To find the biaxial strain in the (100) plane that brings the volume per atom of Ti2CN (P4/mmm) to 9.923 Å³ (within 0.010 Å³), I ran a series of PET-OMat-S calculations with UPET 0.3.1. For this one, runs can be done at 0, +0.5, +1 and +1.5 % and nowhere in between.

At 0 % the result is 9.880 Å³. At this point the result is too low. The physics helps here: stretching a crystal usually gives it more volume. So +1 % is the sensible next step, and it returns 10.027 Å³.

Fitting a straight line to the last two runs suggests +0.29 %. The closest setting on offer is +0.5 %, and the result is 9.953 Å³. So the search finishes without a setting that works. The target 9.923 Å³ lies between the values for the adjacent settings 0 % and +0.5 %, and neither is within tolerance. +0.5 % is the nearer of the two at 9.953 Å³. Drawing a straight line between them gives an estimate of about +0.29 %.